**Searching among crystals of space group Fm-3m that contain tungsten for a crystal with a set Drude plasma energy**

Among 9 crystals of space group Fm-3m that contain tungsten, I look for one whose Drude plasma energy is 4.726 eV within 0.200 eV. Each candidate gets its own PBE calculation in VASP. For each candidate, the volume per atom from earlier calculations is:

```
candidate,volume per atom (Å³)
KW3,18.045
CrW3,15.118
Nb3W,17.460
Au3W,17.288
In3W,21.704
W3Mo,16.065
NbW3,16.526
WMo3,15.900
K3W,40.159
```

The choice follows what earlier results show for crystals of space group Fm-3m that contain tungsten, namely that the Drude plasma energy tends to fall as the volume per atom rises. First I calculate WMo3 and get 7.424 eV. The result is above the target. Next is In3W, with a larger volume per atom of 21.704 Å³, which gives 5.068 eV. Too high, so I move to a larger volume per atom and pick K3W (40.159 Å³). The result is 1.657 eV. No untried candidate has a volume per atom in the window from 21.704 Å³ to 40.159 Å³, which is where the results and the search rule point. I therefore end the search after three runs. The nearest value came from In3W: 5.068 eV.